**Tuning the volume per atom of TiCo2Mo2Si3 (Cmcm) through the pressure**

Here is our question. At which pressure does the volume per atom of TiCo2Mo2Si3 (Cmcm) reach 12.89 Å³, within 0.02 Å³? We answer it with PBE calculations in the unnamed code. Keep in mind that only a few settings are available. They are 0, 2, 4 and 6 GPa.

We begin at 0 GPa. The first run gives 13.24 Å³.

The current value is too high. Here the physics helps, since pressure lowers the volume per atom. The next setting is therefore 2 GPa. It gives 13.12 Å³.

From the last two runs, a linear estimate gives about 5.8 GPa. The nearest available setting is 6 GPa. It yields 12.89 Å³.

This is within the tolerance. So the search stops here.